Target: a minimum direct gap of 2.9 eV, give or take 0.1 eV. Candidates: 9 films that contain silicon. Method: PBEsol in the unnamed plane-wave code, one crystal per run. Earlier calculations give the mean nearest-neighbour distance for each candidate, as follows.

| candidate | crystal structure | film | mean nearest-neighbour distance (Å) |
|---|---|---|---|
| ZrSiO4(001) | I4_1/a | 7.8 Å | 1.7340 |
| SiGe2C(11-20) | P3m1 | 3.5 Å | 2.0186 |
| Zn2SiO4(010) | Pbam | 14.0 Å | 1.8366 |
| CaLi2SiO4(100) | I-42m | 5.0 Å | 1.7742 |
| Si7S2O12(0001) | – | 13 Å, S at the surface | 1.6489 |
| ZrSiC2(10-10) | P6_3mc | 14.3 Å | 1.9410 |
| KAgSiO3(001) | C2/c | 5.0 Å | 1.8516 |
| Si5Se2O8(10-10) | – | 7 Å, Se at the surface | 1.7412 |
| CdCu2SiTe4(100) | I-42m | 12.2 Å | 2.5286 |

In earlier results for films that contain silicon, mean nearest-neighbour distance and minimum direct gap mostly move in opposite directions: a larger mean nearest-neighbour distance, a smaller minimum direct gap. That tells us where to look. The first crystal calculated is CdCu2SiTe4(100). Result: 0.7 eV. Too low. So next a crystal with a smaller mean nearest-neighbour distance: ZrSiC2(10-10), whose mean nearest-neighbour distance is 1.9410 Å. It gives 0.4 eV. ZrSiC2(10-10) moves us away from the target instead of toward it. The mean nearest-neighbour distance alone does not settle it. We go on searching. Since that is too low, we pick a crystal with a smaller mean nearest-neighbour distance, namely Si7S2O12(0001) at 1.6489 Å. It gives 2.9 eV. With 2.9 eV, Si7S2O12(0001) is within the tolerance. Done after three runs.